Among 12 crystals that contain tin, one with a mean nearest-neighbour distance of 2.126 Å is sought. The tolerance is 0.030 Å. Candidates are calculated one after the other with MACE-MPA-0 in MACE.

For all candidates, the mean atomic mass is known in advance. The values follow.

| candidate | structure | mean atomic mass (u) |
|---|---|---|
| Zn3CdSn2O8 | Imm2 | 48.14 |
| NiCu2Sn | F-43m | 76.12 |
| ScSn3As4 | Pm-3m | 87.60 |
| CaSnO3 | R-3 | 41.36 |
| SnSiO4 | Cmmm | 35.13 |
| SrAl2SnO6 | I-42m | 35.63 |
| GeSn4 | R-3m | 109.49 |
| Si2Ge3SnP8 | Pm | 45.75 |
| NbSn2BiO6 | Amm2 | 63.53 |
| Ag2PdSn | F-43m | 110.22 |
| LiSnS3 | P4mm | 44.37 |
| SrTiSnPbO6 | F-43m | 55.74 |

The candidates are crystals that contain tin. For such crystals that contain tin, earlier results link a higher mean atomic mass with a larger mean nearest-neighbour distance in most cases. The choice relies on this link.

1. The opening candidate is SrAl2SnO6, with a result of 2.003 Å.
2. That is too low. The next candidate has a higher mean atomic mass. It is LiSnS3, with a mean atomic mass of 44.37 u. It gives 2.496 Å.
3. The result is above the target. So a crystal with a lower mean atomic mass comes next: CaSnO3, at 41.36 u. It yields 2.128 Å.

The match is found. The search ends here, after three runs.